The question addressed here is which of 9 crystals that contain germanium reaches a band gap of 0.540 eV, allowing a deviation of 0.090 eV. Candidates were calculated singly with rev-vdW-DF2 in Quantum ESPRESSO 7.5. All calculations start from structures relaxed with PBE.

The known mean atomic masses of the candidates are as follows.

| candidate | structure | mean atomic mass (u) |
|---|---|---|
| Sc2GeTe3Se | Imm2 | 89.19 |
| PdW3Si3Ge2 | Fmm2 | 98.61 |
| WSiGe | I4mm | 94.85 |
| Pd6Si2Ge | P-6 | 85.26 |
| Si2Ge | I-4m2 | 42.93 |
| SiGe5N8 | Pm | 35.95 |
| SiGe5Sb8 | Pm | 97.52 |
| Ge2TeS | Pm | 76.23 |
| Si2GeO6 | C2 | 24.98 |

Within crystals that contain germanium, the mean atomic mass and the band gap have mostly moved in opposite directions in earlier results, those with a higher mean atomic mass having a smaller band gap. The next candidate is chosen accordingly.

A first calculation on SiGe5Sb8 yields 0.000 eV.

The value lies below the target. Pd6Si2Ge, whose mean atomic mass is lower at 85.26 u, is therefore calculated next and gives 0.000 eV.

As the result falls short of the target, the search moves to a lower mean atomic mass. The next candidate, Ge2TeS (76.23 u), yields 0.360 eV.

The next candidate is Si2Ge, selected for its lower mean atomic mass of 42.93 u, since the previous value was too low. Its result is 0.559 eV.

Since the value is within the tolerance, this crystal is identified as the one sought, and no further candidates need to be examined.